The question here is which strain along [010] under uniaxial stress gives Mg2Cd3Te4Se (Cm) a volume per atom of 34.179 Å³, to within 0.020 Å³. Calculations with PET-OMat-S, run in UPET, are used to answer it. We can perform runs at -1.5, 0, +1.5 and +3 %, but at no other settings.

We begin at 0 %, which yields 34.033 Å³.

The present result is too low, and stretching a crystal usually gives it more volume. This points to +1.5 % as the next setting. There the value comes out at 34.193 Å³.

That is within the tolerance, and no further run is needed.

For reference, interpolating between the runs gives about +1.37 % as the setting for exactly 34.179 Å³.